The density across crystals that contain hafnium and the choice of a candidate

The task is to identify, among 11 crystals that contain hafnium, a crystal whose density equals 5.727 g/cm³ within 0.300 g/cm³. Calculations are performed with MACE-MPA-0 in MACE 0.3.16 for one candidate at a time. The candidates are listed below together with their mean atomic mass, which is known beforehand.

| candidate | structure | mean atomic mass (u) |
|---|---|---|
| HfTiNb2O8 | C222 | 45 |
| HfPbO3 | R3m | 87 |
| Hf4NbC5 | I4/mmm | 87 |
| Hf3MoN2 | Imm2 | 110 |
| ZrHfC2 | P4/nmm | 73 |
| BaHfN2 | R3m | 86 |
| ZrHfMoN3 | I4mm | 68 |
| HfTaPb2O6 | Fm-3m | 87 |
| HfWCN | P3m1 | 97 |
| HfH2 | fluorite | 60 |
| Y2HfSiO7 | Cm | 45 |

Since earlier results for crystals that contain hafnium show a higher density mostly accompanying a higher mean atomic mass, this relation serves as a guide in the search. The calculation for BaHfN2, the first candidate, yields 7.063 g/cm³. This is too high, so the next candidate should have a lower mean atomic mass. We choose ZrHfC2, whose mean atomic mass is 73 u, and obtain 9.452 g/cm³. Against the expectation, the value for ZrHfC2 lies further from the target, which shows that the mean atomic mass does not determine the outcome by itself. We proceed with the search. Because the last result is too high, we move to HfTiNb2O8, whose mean atomic mass of 45 u is lower. The calculation yields 5.702 g/cm³. With this value inside the tolerance, the crystal sought has been found, and the search ends after three runs.